To find out which biaxial strain in the (001) plane brought the maximum zone-centre phonon frequency without LO shift of RbZn4As3 (P4/mmm) to 204 cm⁻¹ (within 1 cm⁻¹), I did a series of calculations in UPET with PET-OMat-S. Runs were possible at -1.5, -0.75, 0, +0.75 and +1.5 % and at no other settings.

At 0 %, the first result was 212 cm⁻¹. Too high, and one point was not enough to know the direction. A second run at -1.5 % gave 217 cm⁻¹. From a linear estimate based on the last two runs, the target lay at about +2.40 %. I used +1.5 %, the nearest setting available, and got 205 cm⁻¹. Since that was close enough to 204 cm⁻¹, no further runs were needed.